# Finding the strain along [010] under uniaxial stress at which ZnSiN2 (Pna2_1) reaches a set band gap

Goal: the strain along [010] under uniaxial stress at which the band gap of ZnSiN2 (Pna2_1) reaches 4.66 eV, within 0.02 eV. Calculations use HSE06@PBE in GPAW 26.7.0. Relaxation of the structures preceded these runs and used PBE. Calculations can be done for -1.5, 0, +1.5 and +3 % and for no other settings.

The first run is at +3 %. It gives 4.44 eV. Run one was at an extreme setting. The value was below the target. Only one direction is left to search. +1.5 % was tried next. Result: 4.55 eV. The last two points on a straight line give about 0.0 % for the target. The run goes to 0 %, the nearest option, and gives 4.65 eV. This lies within the tolerance. The search ends.

The runs described so far are collected in the table below, first to last.

| strain (%) | band gap (eV) |
|---|---|
| 3 | 4.44 |
| 1.5 | 4.55 |
| 0 | 4.65 |